### Finding a crystal with a given bulk modulus among crystals of space group Cmcm

To find which of 9 crystals of space group Cmcm reaches a bulk modulus of 71.4 GPa within 4.0 GPa, candidates are calculated in turn with MACE-MPA-0 in MACE. The table below gives the volume per atom of each candidate, taken from earlier calculations.

| candidate | volume per atom (Å³) |
|---|---|
| AgBi2 | 29.5 |
| ThRh | 23.4 |
| CsCaYTe3 | 41.6 |
| Ti2NbN3 | 10.0 |
| HfVH3 | 8.5 |
| Si | 21.7 |
| BaZr2PbO6 | 15.1 |
| FeAsO4 | 12.3 |
| ZrPb2 | 25.4 |

In earlier results for crystals of space group Cmcm, candidates with a larger volume per atom have mostly had a lower bulk modulus. This is used here to narrow the choice. The search starts with Ti2NbN3. Its calculated bulk modulus is 267.3 GPa. The result lies above the target, so the next choice is CsCaYTe3, with a larger volume per atom of 41.6 Å³. This gives 16.2 GPa. The value is below the target. The next candidate therefore has a smaller volume per atom: AgBi2, at 29.5 Å³, gives 45.6 GPa. A straight line through the last two results puts the target at a volume per atom of about 18.9 Å³. Of the candidates left, Si (21.7 Å³) comes nearest, and it gave 72.5 GPa. The result falls within the tolerance, so this crystal is the one sought, found after four runs.